# Selecting one of the crystals that contain tin by density of states near the Fermi level

This section searches 11 crystals that contain tin for one with a density of states near the Fermi level of 0.365 states/eV per atom within 0.020 states/eV per atom. Each candidate's density of states near the Fermi level is calculated in turn with TPSS, using VASP 6.6.1.

For each candidate, the mean atomic mass is available in advance, as follows.

```json
[
  {"candidate": "LaSn3 (Cu3Au type)", "mean atomic mass (u)": 123.76},
  {"candidate": "Ge3SnPb2 (I-4m2)", "mean atomic mass (u)": 125.17},
  {"candidate": "Si3GeSnC3 (P3m1)", "mean atomic mass (u)": 38.95},
  {"candidate": "Si4GeSn3 (P2)", "mean atomic mass (u)": 67.64},
  {"candidate": "K2WSnO6 (P4/mmm)", "mean atomic mass (u)": 47.67},
  {"candidate": "MnAg2Sn (Heusler)", "mean atomic mass (u)": 97.35},
  {"candidate": "InPdSn2 (P-3m1)", "mean atomic mass (u)": 114.66},
  {"candidate": "Si2Ge2SnC (Imm2)", "mean atomic mass (u)": 55.36},
  {"candidate": "SiGe3Sn2 (P3m1)", "mean atomic mass (u)": 80.57},
  {"candidate": "GeSn (wurtzite)", "mean atomic mass (u)": 95.67},
  {"candidate": "InSnTe2 (P4/mmm)", "mean atomic mass (u)": 122.18}
]
```

The choice is guided by earlier results for crystals that contain tin, in which a higher mean atomic mass usually accompanies a higher density of states near the Fermi level. The search starts with SiGe3Sn2, which gives 0.055 states/eV per atom. Since the result is below the target, LaSn3 is chosen next for its higher mean atomic mass of 123.76 u. Its result is 0.591 states/eV per atom. Drawing a straight line through the two latest results gives a mean atomic mass of about 105.55 u. MnAg2Sn, with 97.35 u, is the nearest of those remaining and gives 0.316 states/eV per atom. The result lies below the target. The next choice, InPdSn2, has a higher mean atomic mass of 114.66 u and gives 0.404 states/eV per atom. The search ends without a match. Judging by the results so far and the rule used to guide the search, the sought crystal should have a mean atomic mass between 97.35 u and 114.66 u, yet none of the untried candidates falls within that range. The closest result was that of InPdSn2, at 0.404 states/eV per atom.